Target: a volume per atom of 13.043 Å³ for BaSrZrTiO6 (F-43m), to within 0.040 Å³. Variable: biaxial strain in the (001) plane. Calculations: r2SCAN, VASP 6.6.1. Calculations are available only at -2, -1, 0, +1 and +2 %.

Run 1: -1 %, result 13.244 Å³. The result is too high. The next setting, -2 %, was taken on the side indicated by the fact that stretching a crystal usually gives it more volume. It gave 13.061 Å³. This is within the tolerance of the target, and the search ends.